The pressure at which the lattice parameter a of Mg (hcp) attains 3.170 Å, to within 0.002 Å, is to be determined. For this purpose, calculations are carried out with PBE using VASP. The settings open to calculation are restricted to 0, 0.5, 1 and 1.5 GPa.

The starting point is 0 GPa, for which 3.199 Å is found.

Because the current result is too high and pressure usually shortens the lattice parameters, the search proceeds to 0.5 GPa. The value found there is 3.184 Å.

If the last two runs are joined by a straight line, the target is reached at about 0.97 GPa. The nearest setting that can be used is 1 GPa, where the value is 3.170 Å.

With 3.170 Å at 1 GPa, the target is met, and no further runs are needed.